I looked for the shear strain between [001] and [100] that brings the Fermi velocity of NbW2Mo (Imm2) to 7.452 ×10⁵ m/s, within 0.005 ×10⁵ m/s, using PBE in Quantum ESPRESSO and trying one setting after another. I should add that I can only run the calculations at 0, +1.8, +3.6 and +5.4 % and at nothing in between.

The first run, at 0 %, gave 7.467 ×10⁵ m/s.

With the first run at the very end of the range and its value too high, there was just one direction left to go. +1.8 % came next and gave 7.451 ×10⁵ m/s. This run, at +1.8 %, gave 7.451 ×10⁵ m/s, which is close enough to 7.452 ×10⁵ m/s, and so two runs were enough.